For MnAlGaS4 (single layer), we search for the strain along the line at right angles to a shortest lattice vector under uniaxial stress that gives a film height of 9.12 Å within 0.01 Å. The calculations use MACE-MPA-0 in MACE 0.3.16. Only the settings 0, +1.5, +3 and +4.5 % are open to calculation.

At 0 %, the first run yields 9.16 Å. A first result above the target at the outermost setting leaves only one direction open. The search therefore turns to +3 % and finds 9.09 Å. Drawing a straight line through the last two results, we expect the target at about +1.7 %. The nearest setting, +1.5 %, yields 9.12 Å. With this value inside the tolerance, no further run is needed.